The task is to find, among 11 crystals that contain gallium, one with a maximum zone-centre phonon frequency without LO shift of 349 cm⁻¹, to within 10 cm⁻¹. Each candidate is calculated separately with PBEsol in ABINIT 10.8.3.

The table below lists each candidate with its mean atomic mass, which is known in advance.

```
candidate  structure  mean atomic mass (u)
Al2GaAsP2         Cm                    43
AlGa2P2N       I-4m2                    40
GaInP2          P3m1                    62
Ga2SbP         P-4m2                    73
GaBN2           P3m1                    27
GaInSb2         P3m1                   107
ScAlGa2N4       Cmmm                    33
GaAuO2          R-3m                    75
ScGa2InO6      P-3m1                    40
Ga3As2P        I-4m2                    65
Al2GaInN4      P-42m                    37
```

To choose among the candidates, we use what earlier results for crystals that contain gallium show: a higher mean atomic mass mostly comes with a lower maximum zone-centre phonon frequency without LO shift.

The search starts with ScAlGa2N4, which gives 683 cm⁻¹. Because this is too high, we try Ga3As2P, which has a higher mean atomic mass (65 u), and obtain 347 cm⁻¹. With this result the search is complete, and this is the crystal that was looked for.